### Adjusting the mean nearest-neighbour distance of ZrMoC2 (R-3m) by strain along [0001] under uniaxial stress

For ZrMoC2 (R-3m), the task is to locate the strain along [0001] under uniaxial stress that gives a mean nearest-neighbour distance of 2.1972 Å, with a tolerance of 0.0005 Å. The runs are done with LDA in VASP 6.6.1. We cannot choose the setting freely, because runs are possible only at -3.6, -2.4, -1.2 and 0 %.

We start at −2.4 % and obtain 2.2002 Å. As stretching a crystal usually moves its atoms apart, and the present value is too high, the search moves towards −3.6 %. With this setting we obtain 2.1971 Å. This result is close enough to the target of 2.1972 Å, and the search stops after two runs.